Searching among crystals of space group R-3m for a chosen mean nearest-neighbour distance

Which of 10 crystals of space group R-3m has a mean nearest-neighbour distance of 2.2742 Å, within 0.0500 Å? The mean nearest-neighbour distance is calculated with MACE-MPA-0 in MACE, one candidate at a time. Each candidate's mean atomic mass is known from the outset and appears in the table below.

```
candidate,mean atomic mass (u)
Ti2SiC,34.0
Hf5CO4,96.8
Pb5Te2Se3,152.8
Sc4GaN5,32.0
AlInCu2O4,41.6
Cd2Pb3Te4Se,143.6
Sc3InFe2S8,44.1
TiCd,80.1
Ti3Zn2O8,31.0
Zr3Si3N8,33.6
```

The choice of candidates is guided by a trend seen in earlier results for crystals of space group R-3m, in which a higher mean atomic mass is mostly accompanied by a larger mean nearest-neighbour distance.

The search starts with Zr3Si3N8, which gives 1.9017 Å.

The last result lies below the target, which points to a crystal with a higher mean atomic mass. TiCd, at 80.1 u, produces 2.9515 Å.

A linear estimate from the last two results gives a mean atomic mass of about 50.1 u. Sc3InFe2S8 is nearest among those left. Its mean atomic mass is 44.1 u, and it gives 2.4125 Å.

The target should lie near a mean atomic mass of 34.9 u, by a straight line through the last two results. Ti2SiC has 34.0 u, the nearest value left. The calculation gives 2.2647 Å.

With this value close to 2.2742 Å, the search has found its crystal after four runs.